The goal is a minimum direct gap of 4.312 eV, within 0.100 eV. The candidates are 14 crystals that contain titanium. We compute them one by one using RPBE in GPAW. The atoms were not relaxed in these runs. That step had been done before, with PBE. We do know the mean atomic mass of every candidate. The table lists it:

```
candidate   structure  mean atomic mass (u)
Zr2HfTiS8        C2/m                 55.44
HfTiNi2Sn2     Pmn2_1                 96.86
Ti2SnPb3O9       Pmm2                 65.34
LaTiBiO6         P312                 54.64
TiSi3O8            C2                 21.68
HfTi2Pb3O9       Pmm2                 69.32
Sc2TiSiO7          Cm                 25.26
CsYTi2O6       P4/mmm                 41.35
HfTiGe2O6        Pmm2                 46.76
Ca2TiSnO6      P4/mmm                 34.27
ZrTiO4         Pmc2_1                 33.85
Ti3SnO8          P3m1                 32.53
KTi2BiO6         Pmm2                 43.98
LaTiAsO6         P312                 39.74
```

Among crystals that contain titanium, earlier results link the two properties. A higher mean atomic mass mostly comes with a smaller minimum direct gap. That guides the next choice.

The first candidate is CsYTi2O6. Its minimum direct gap comes out at 1.811 eV.

The result is too low, so the next mean atomic mass should be lower. TiSi3O8 has 21.68 u. It gives 4.262 eV.

This meets 4.312 eV within the tolerance. So the search has found its crystal.